For CdS (zinc blende), we want a volume per atom of 24.878 Å³ (within 0.100 Å³) and ask which share of S replaced by Se gives it. Calculations with Stillinger-Weber in LAMMPS were used to find out. Only the settings 0, 25, 50, 75 and 100 % were possible for the runs.

At 50 %, the result is 26.230 Å³.

The result is too high. With only one point the direction is unclear, so we checked 100 % as well: 27.681 Å³.

Drawing a straight line through the last two results puts the target near 3 %, so we ran the closest available setting, 0 %, and got 24.833 Å³.

We stopped here, since this result is within the tolerance. In total the search took three runs.